**Screening crystals of four elements by transverse speed of sound**

There are 12 crystals of four elements to choose from, and the goal is a transverse speed of sound of 2.088 km/s within 0.100 km/s. Candidates are calculated in turn with PET-OMAD-S in UPET 0.3.1.

Earlier calculations give the volume per atom for every candidate, listed below.

```
candidate           volume per atom (Å³)
AlGaCu2Se4 (I-4)                  21.389
HfNb3CN3 (Pm-3m)                  10.823
ZrTa2MoC2 (P3m1)                  13.851
AlGaSeS2 (Cm)                     19.755
In3AsPN (P3m1)                    22.751
Na4TlBrCl4 (R-3m)                 24.630
CsSnI2Cl (Pmmm)                   40.473
Zn6Te4SeS (C222)                  25.454
AlGa2InAs4 (P-42m)                24.096
CaMgC2O6 (R-3)                    10.625
Mg2Hg2Te3Se (Fmm2)                32.214
Rb2NaInF6 (Fm-3m)                 16.463
```

Among crystals of four elements, a larger volume per atom has mostly gone with a lower transverse speed of sound in earlier results, so the next candidate is chosen accordingly.

For AlGa2InAs4, the first candidate, the result is 2.540 km/s.

Too high. The next candidate is Zn6Te4SeS, whose volume per atom is larger at 25.454 Å³, and it gives 2.141 km/s.

With this result inside the tolerance, the search is complete after two runs.